We search for the strain along [0001] under uniaxial stress at which the uniaxial stress of CrFeO3 (R-3) reaches 3.300 GPa within 0.600 GPa, computing each run with rigid-ion Morse in LAMMPS. Runs are possible only at -2.4, -1.2, +1.2 and +2.4 %, and the search therefore stays within this set.

We begin with a run at +2.4 %. It gives 6.250 GPa. So far the value is too high. We know that more stretching needs more tensile stress. The next run therefore uses −1.2 % and returns −3.009 GPa. The last two runs define a line that meets the target at roughly +1.3 %. We take the nearest setting, +1.2 %, and get 3.094 GPa. The result meets the target of 3.300 GPa within the tolerance, so the search stops here.